Selecting from crystals of space group R3m that contain phosphorus a crystal of given formation energy

The question is which of 9 crystals of space group R3m that contain phosphorus has a formation energy of -0.232 eV/atom, to within 0.020 eV/atom. The formation energy is calculated for one candidate at a time with the unnamed plane-wave code at the r2SCAN+D3(BJ)-ATM level. The table below gives the mean atomic mass of each candidate, which is known in advance.

| candidate | mean atomic mass (u) |
|---|---|
| ZnAlPS | 39 |
| Al2GaIn2P5 | 51 |
| CdSnAsP | 84 |
| Al2PN | 25 |
| Ga2SbP | 73 |
| K4CdAsP | 54 |
| GaIn4P5 | 68 |
| ZnSnAsP | 72 |
| Al2InBP4 | 38 |

The choice is guided by earlier results for crystals of space group R3m that contain phosphorus, in which the formation energy is mostly higher where the mean atomic mass is higher.

The calculation for Al2GaIn2P5, the first candidate, yields -0.509 eV/atom. The next candidate, ZnSnAsP, has a higher mean atomic mass, namely 72 u, since the last result was too low. Its value is -0.223 eV/atom. As the value lies within the tolerance of the target, this crystal is the one sought, found after two runs.